### Finding the strain along [110] under uniaxial stress that gives Mo (bcc) a chosen uniaxial stress

For Mo (bcc), the question is which strain along [110] under uniaxial stress gives a uniaxial stress of -1.341 GPa within 0.300 GPa. It is answered with spline MEAM calculations, run in LAMMPS. The choice is limited to -1, -0.5, +0.5 and +1 %, since these are the only settings at which runs can be made.

The result of the first run, at +1 %, is 2.735 GPa. It is known that more stretching needs more tensile stress. As the value obtained so far is too high, the search moves to +0.5 %, and the result there is 1.363 GPa. A linear estimate from the last two results places the target near -0.49 %, so the next run is at -0.5 %, the closest setting. It gives -1.369 GPa. This meets the target: at -0.5 %, the result is -1.369 GPa, after three runs in total.